### Setting thickness of a film with (110) faces to reach a chosen electron affinity in CdTe (zinc blende)

At which thickness of a film with (110) faces does the electron affinity of CdTe (zinc blende) reach 3.353 eV, within 0.040 eV? This is determined here through PBEsol calculations in Quantum ESPRESSO. The runs were restricted to 4.6, 9.2, 13.8 and 18.4 Å, and no other settings can be evaluated.

At 18.4 Å, the initial calculation yields 4.123 eV. An extreme setting was used for the first run, and the resulting value exceeded the target. The remaining settings all lie on one side of it. Of these, 9.2 Å came next and gave 3.820 eV. The last step went in the right direction but not far enough, so 4.6 Å is tried next. It gives 3.368 eV. The target is thereby reached within the tolerance, which ends the search after a total of three runs.